## Finding the biaxial strain in the (001) plane that gives Ca3Cu2Cl2O4 (I4/mmm) the wanted mean nearest-neighbour distance

At which biaxial strain in the (001) plane does the mean nearest-neighbour distance of Ca3Cu2Cl2O4 (I4/mmm) reach 2.2616 Å, within 0.0008 Å? We answer this with PBE calculations in VASP 6.6.1. We can run the calculations only at -1, -0.5, 0, +0.5 and +1 %.

The first run, at 0 %, gives 2.2570 Å. With the value too low, we turn to +1 %, because stretching a crystal usually moves its atoms apart. This run gives 2.2656 Å. A straight line through the last two points meets the target at roughly +0.53 %. At +0.5 %, the nearest setting, we get 2.2611 Å. With this result inside the tolerance, the search is complete.

Here are all of these runs in one table, in the order we ran them.

| strain (%) | mean nearest-neighbour distance (Å) |
|---|---|
| 0 | 2.2570 |
| 1 | 2.2656 |
| 0.5 | 2.2611 |